Calculations with r2SCAN+D3(BJ) in GPAW 26.7.0 are made for one candidate at a time to find which of 16 crystals of two elements has a band gap of 2.8 eV to within 0.3 eV. Structures used here come from an earlier relaxation with r2SCAN.

For guidance, the mean atomic mass of each candidate is known and tabulated here.

| candidate | mean atomic mass (u) |
|---|---|
| CO2 (I-42d) | 14.7 |
| Li2Sn (antifluorite) | 44.2 |
| Na2Se (antifluorite) | 41.7 |
| SiO2 (I-42d) | 20.0 |
| Ga2Te3 (Imm2) | 104.4 |
| Ca3P2 (P-3m1) | 36.4 |
| AlSb (NiAs type) | 74.4 |
| SnO2 (I-42d) | 50.2 |
| SiC (P6_3mc) | 20.0 |
| GeO2 (I-42d) | 34.9 |
| In2Pb (antifluorite) | 145.6 |
| Al2O3 (R-3c) | 20.4 |
| ZnSe (zinc blende) | 72.2 |
| LaCl3 (P6_3/m) | 61.3 |
| Al2Cu (I4/mmm) | 39.2 |
| BP (zinc blende) | 20.9 |

Earlier results for crystals of two elements show that those with a higher mean atomic mass mostly have a smaller band gap. This guides the choice of candidates. Li2Sn is calculated first and gives 0.0 eV. The value falls short of the target. Next is CO2, which has a lower mean atomic mass (14.7 u). Result: 8.5 eV. Fitting a straight line to the last two results gives a mean atomic mass near 34.5 u. GeO2, with 34.9 u, is closest among those left and returns 4.5 eV. A straight line through the last two results puts the target at a mean atomic mass of about 43.5 u. Of the remaining candidates, Na2Se (41.7 u) is nearest. It gives 2.7 eV. The search ends here with this crystal. Total: four runs.